**Searching crystals with the wurtzite structure for a target minimum direct gap**

The task is to find which of 11 crystals with the wurtzite structure has a minimum direct gap of 7.567 eV, within 0.300 eV. The minimum direct gap is computed with PBEsol in ABINIT 10.8.3, one candidate at a time.

From earlier calculations, the mean nearest-neighbour distance of each candidate is already known:

| candidate | mean nearest-neighbour distance (Å) |
|---|---|
| SiC | 1.88 |
| BN | 1.56 |
| AlN | 1.89 |
| AlSb | 2.66 |
| BeTe | 2.43 |
| InP | 2.54 |
| CdS | 2.52 |
| CdTe | 2.81 |
| BP | 1.95 |
| LiI | 2.74 |
| ZnTe | 2.63 |

In earlier results for crystals with the wurtzite structure, candidates with a larger mean nearest-neighbour distance mostly showed a smaller minimum direct gap. That trend guides the selection here.

Starting with BeTe, we obtain 2.780 eV.

Since the value is too low, the next choice is BN, whose mean nearest-neighbour distance of 1.56 Å is smaller. It yields 8.261 eV.

That is above the target, so the next candidate should have a larger mean nearest-neighbour distance: SiC, whose mean nearest-neighbour distance is 1.88 Å. It gives 3.874 eV.

The search ends without a result. Its guiding rule points to a mean nearest-neighbour distance in the range 1.56 Å to 1.88 Å, but the list of untried candidates contains nothing in that range. For reference, the closest value obtained was 8.261 eV, for BN.